# The biaxial strain in the (001) plane at which Si3SnO8 (C2) reaches a given density

The question here is what biaxial strain in the (001) plane brings the density of Si3SnO8 (C2) to 2.897 g/cm³, within 0.010 g/cm³. Runs with PBEsol in GPAW 26.7.0 are used to find it. The data set contains runs for 0, +1.5, +3 and +4.5 %, and for no other settings.

The first run, at 0 %, gives 2.975 g/cm³. We know that stretching a crystal usually lowers its density. With the value so far too high, the next run is placed at +1.5 %. It gives 2.896 g/cm³. This meets the target of 2.897 g/cm³ within the tolerance. The search took two runs in total. An interpolation between the runs puts the setting for exactly 2.897 g/cm³ at about +1.48 %.